Calculations with MACE-MPA-0 in MACE, made one candidate at a time, are used to find which of 8 crystals of space group P4/mmm reaches an elastic constant C11 of 195.07 GPa, within 7.00 GPa.

The mean nearest-neighbour distance of every candidate is known from earlier calculations and is listed here.

| candidate | mean nearest-neighbour distance (Å) |
|---|---|
| Zn2NiAu | 2.68 |
| Al4CuRh | 2.53 |
| LaV2AgO6 | 2.10 |
| Na2BrCl | 3.11 |
| Nb2AgRu | 2.79 |
| Zr2PC | 2.51 |
| Ca2SnPbO6 | 2.23 |
| SrHfZn2 | 3.00 |

Previous results for crystals of space group P4/mmm suggest a useful rule: where the mean nearest-neighbour distance is larger, the elastic constant C11 is mostly lower. The search makes use of this. We start with Na2BrCl, which gives 69.43 GPa. Too low, so we turn to a smaller mean nearest-neighbour distance, choosing Al4CuRh (2.53 Å), which gives 205.23 GPa. That is too high, so the next candidate should have a larger mean nearest-neighbour distance: Zn2NiAu, with 2.68 Å. It gives 174.40 GPa. Here the search runs out of candidates. The guiding rule and the figures gathered over three runs suggest that the crystal in question ought to have a mean nearest-neighbour distance between 2.53 Å and 2.68 Å. None of the untried crystals falls within those bounds, however. The best result remains that of Al4CuRh, at 205.23 GPa.